**Finding the strain along [010] under uniaxial stress that gives Mg3ZnCd2Se3S3 (Cm) a chosen volume per atom**

Goal: a volume per atom of 26.124 Å³ for Mg3ZnCd2Se3S3 (Cm), within 0.030 Å³, by choosing the strain along [010] under uniaxial stress. Method: PBE, run in SIESTA. Only the settings -3, -1.5, 0, +1.5 and +3 % are open to us.

At 0 %, the first run yields 25.880 Å³. So far the value is too low. We know that stretching a crystal usually gives it more volume. The search therefore moves to +1.5 %. The result is 26.005 Å³. Fitting a straight line to the last two runs gives about +2.9 %. So the next run is at +3 %. It gives 26.112 Å³. That result is close enough to the target of 26.124 Å³. The search stops here.